I search for the share of Nb replaced by Ta at which the formation energy of Nb3WO8 (C2/m) comes to -2.5932 eV/atom, accepting a deviation of 0.0020 eV/atom. Each run is an r2SCAN calculation in the unnamed plane-wave code. Only the following settings can be computed: 0, 33.3, 66.7 and 100 %.

At 0 % I obtain -2.5490 eV/atom. Starting from the extreme setting gave a value that is too high, so I move inward to 66.7 %. The result is -2.5862 eV/atom. The result improved but is not there yet, so I continue in the same direction to 100 %, finding -2.5932 eV/atom. That is close enough to the target of -2.5932 eV/atom, and I stop.